### Crystals that contain arsenic selected by their band gap

The aim is to find, among 16 crystals that contain arsenic, a crystal with a band gap of 1.44 eV, allowing 0.06 eV. Calculations with PBE+D3 in SIESTA 5.4.2 are done for one candidate after another.

Earlier calculations give the mean nearest-neighbour distance of each candidate, as listed in the following table.

| candidate | mean nearest-neighbour distance (Å) |
|---|---|
| Ga3InAsP3 (Amm2) | 2.4178 |
| Al2InAsP2 (I-4m2) | 2.4384 |
| InAs (zinc blende) | 2.6742 |
| Ga2AsP (P-4m2) | 2.4185 |
| Al2In3Sb3As2 (R3m) | 2.6782 |
| AsF5 (I4/m) | 1.7903 |
| GaIn3Sb2AsP (Pmm2) | 2.6159 |
| Mg2AsCl (R3m) | 2.5535 |
| Al2GaSb2As5 (Cm) | 2.5388 |
| Al2AsP (R3m) | 2.4077 |
| As2IBrO2 (P4mm) | 2.4766 |
| Ga3SbAsP (Imm2) | 2.4924 |
| Al2Ga2As3P (Amm2) | 2.4402 |
| AlAs (zinc blende) | 2.4804 |
| K4ZnAsP (R3m) | 2.8609 |
| In3As2P (P3m1) | 2.6208 |

The choice of candidates is guided by earlier results for crystals that contain arsenic, in which a larger mean nearest-neighbour distance usually came with a smaller band gap.

A first calculation on Al2In3Sb3As2 yields 0.00 eV. This is too low, so a crystal with a smaller mean nearest-neighbour distance is chosen next: Al2AsP, with a mean nearest-neighbour distance of 2.4077 Å. It gives 1.41 eV. This meets the target: Al2AsP has a value of 1.41 eV, and the search is complete after two runs.